Determination of the thickness of a film with (100) faces that yields a prescribed minimum direct gap in ZnHgSe2 (Pna2_1)

At which thickness of a film with (100) faces does the minimum direct gap of ZnHgSe2 (Pna2_1) come to 1.65 eV, within 0.04 eV? This is determined below with HSE06 in the unnamed plane-wave code. The settings considered here are restricted to 3.6, 7.2, 10.7 and 14.3 Å.

The search is begun at 7.2 Å, where 1.90 eV is found. Since the value is too high and the direction of change is not yet known, a second calculation is carried out at 3.6 Å, yielding 2.26 eV. As the last step led away from the target, the setting is moved the other way, to 14.3 Å, resulting in 1.52 eV. As 7.2 Å and 14.3 Å give values on either side of the target, the setting 10.7 Å between them is examined, yielding 1.67 eV. This lies within the tolerance, and the search was concluded after four runs.